Which of the crystals that contain aluminium meets a set minimum direct gap

Among 13 crystals that contain aluminium, one with a minimum direct gap of 1.74 eV, within 0.09 eV, was sought. Candidates were calculated one after another with rev-vdW-DF2 in Quantum ESPRESSO. Before these calculations, the structures were relaxed with PBEsol. The candidates and their known mean atomic masses are listed below.

```
candidate,structure,mean atomic mass (u)
InAlN2,R3m,42.45
AlInP2,P-4m2,50.94
AlBN2,R3m,16.45
AlIn2As2P,Imm2,72.91
YAlN2,R3m,35.98
Al3As2P,P3m1,43.63
ScAlN2,R3m,24.99
Al4Ga2As5P,P3m1,54.41
AlBP2,R3m,24.93
GaAlAs2,R3m,61.64
Al4SeS3,Pm,35.38
Al3Ga4As7,P1,63.16
GaAlN2,R3m,31.18
```

Among crystals that contain aluminium, a higher mean atomic mass had mostly gone with a smaller minimum direct gap in earlier results. The search used this as a guide, within crystals that contain aluminium only.

The search began with GaAlAs2, which gave 0.85 eV.

The result lay below the target. The next candidate, AlInP2, had a lower mean atomic mass (50.94 u) and gave 1.69 eV.

This crystal met the target, so the search stopped here.